## Tuning of BPO4 (P1) toward a target density by means of the biaxial strain in the (001) plane

The question addressed here is which biaxial strain in the (001) plane yields a density of 3.02 g/cm³ for BPO4 (P1), within 0.01 g/cm³. It is answered by PBEsol calculations in VASP. The settings accessible to the calculations are restricted to -3, -2, -1 and 0 %.

The first calculation, at 0 %, gives 2.91 g/cm³. The last value was found to be too low. This points to the side of −1 %, because stretching a crystal usually lowers its density, and a value of 2.97 g/cm³ was obtained with that setting. The last two runs define a straight line that meets the target near −1.8 %. The closest setting that can be used is −2 %, which gives 3.02 g/cm³. Since the deviation from 3.02 g/cm³ is within the tolerance, this setting was accepted and the search was terminated after three runs.